The target was a refractive index of 2.6, within 0.1. The candidates were 11 crystals that contain gallium. I calculated one at a time, with PBEsol in the unnamed code. From earlier calculations, the candidates have the following minimum direct gaps.

| candidate | structure | minimum direct gap (eV) |
|---|---|---|
| Li3AlGa2O6 | P-31m | 4.7 |
| Sc4AlGaN6 | C2/m | 1.5 |
| LiGaSe2 | I-42d | 2.1 |
| AlGa4P5 | I-4m2 | 1.4 |
| AlGaCdSe4 | I-4 | 1.8 |
| GaAg2BS4 | I-4 | 1.7 |
| GaInO3 | P6_3/mmc | 1.8 |
| ZnGa2SiN4 | I-42m | 2.5 |
| AlGa2P3 | I-4m2 | 1.7 |
| GaCuSiSe4 | I-4 | 1.4 |
| AlGaAg2S4 | I-4 | 1.4 |

Among crystals that contain gallium, a larger minimum direct gap mostly goes with a lower refractive index. That guides the choice here. First up was LiGaSe2. The result was 2.4. The result was below the target. So I went to a smaller minimum direct gap and chose GaAg2BS4 (1.7 eV). That gave 2.8. The value was too high, so the next candidate needed a larger minimum direct gap. AlGaCdSe4 has 1.8 eV. Its result was 2.7. This one fits, so I stopped here.